At which strain along [11-20] under uniaxial stress does the Fermi velocity of MgB2 (P6/mmm) reach 8.435 ×10⁵ m/s, within 0.004 ×10⁵ m/s? Calculations with PBE in VASP answer this. Runs are possible only at -1.5, -1, -0.5 and 0 %.

We begin at 0 % and get 8.393 ×10⁵ m/s. The first value was too low, and it came from an end setting. Only one direction is open. The next run uses -1 % and gives 8.432 ×10⁵ m/s. This is within the tolerance of the target value. We stop here after two runs.